Using TPSS in VASP, we calculate the Fermi velocity of 11 crystals that contain titanium one after the other until one of them comes within 0.100 ×10⁵ m/s of 3.701 ×10⁵ m/s. The crystal structures had been relaxed with r2SCAN before these calculations. We start from the known mean atomic mass of each candidate, listed here.

```
candidate  structure  mean atomic mass (u)
TiMoSi2         Pmm2                  50.0
ZrTiSiGe        Pmmm                  60.0
Ti2SiN          R-3m                  34.5
TiAl2Ag         P3m1                  52.4
Ti2SiGe         Pmmm                  49.1
TiVC2           R-3m                  30.7
TiAl          P4/mmm                  37.4
ZrTiCN           R3m                  41.3
Ti2CN           R-3m                  30.4
TiTaC           P3m1                  80.3
TiNbRu2       P4/mmm                  85.7
```

In crystals that contain titanium, as earlier results show, the Fermi velocity mostly decreases as the mean atomic mass becomes higher. This served as our guide in the search.

First we calculate TiAl2Ag and obtain 2.363 ×10⁵ m/s.

Since the value is too low, the next choice is TiVC2, with a lower mean atomic mass of 30.7 u. Its result is 4.134 ×10⁵ m/s.

The next candidate is chosen with a straight line through the last two results, which meets the target at a mean atomic mass of about 36.0 u. This is closest to TiAl (37.4 u), which gives 3.775 ×10⁵ m/s.

That matches the target of 3.701 ×10⁵ m/s, and the search stops after three runs.